# Searching crystals of two elements for a chosen volume per atom

Candidate by candidate, revPBE calculations in GPAW test 14 crystals of two elements for a volume per atom within 0.4 Å³ of 19.4 Å³. The mean atomic mass of every candidate is already known, as the table below lists.

```
candidate            mean atomic mass (u)
AlNi (Amm2)                          42.8
TaNb3 (Pm-3n)                       114.9
RuRe (WC type)                      143.6
FeCo (CsCl type)                     57.4
VB2 (P6/mmm)                         24.2
Al2W (antifluorite)                  79.3
Si3N4 (Fd-3m)                        20.0
VN (rock salt)                       32.5
Ta4Ge3 (C2/m)                       134.5
SnC (wurtzite)                       65.4
Al2Cu (CdI2 type)                    39.2
SnO2 (rutile)                        50.2
VH (rock salt)                       26.0
SnC (zinc blende)                    65.4
```

Earlier data on crystals of two elements suggest that the mean atomic mass and the volume per atom rise together: a higher mean atomic mass mostly comes with a larger volume per atom. The choice of candidates follows this.

1. SnC (wurtzite) goes first, with a volume per atom of 16.6 Å³.
2. Too low. We turn to Al2W, whose mean atomic mass is higher at 79.3 u, and obtain 19.3 Å³.

The result meets the target of 19.4 Å³, so this crystal is the answer.